**Biaxial strain in the (001) plane needed for a given volume per atom of CuAuSn4Bi4 (C2)**

This search looks for the biaxial strain in the (001) plane at which CuAuSn4Bi4 (C2) has a volume per atom of 28.6 Å³, within 0.1 Å³. Each run uses SevenNet-0 in SevenNet 0.13.0. Runs are available only at 0, +0.8, +1.6 and +2.4 %.

At 0 %, the first run gives 28.0 Å³. So far the result is too low. Because stretching a crystal usually gives it more volume, the search moved to +0.8 %. That run gave 28.2 Å³.

The last two runs, joined by a straight line, point to about +2.40 %. The next run is at +2.4 %, the nearest setting. It gives 28.6 Å³. This is within the tolerance of the target, so the search stops.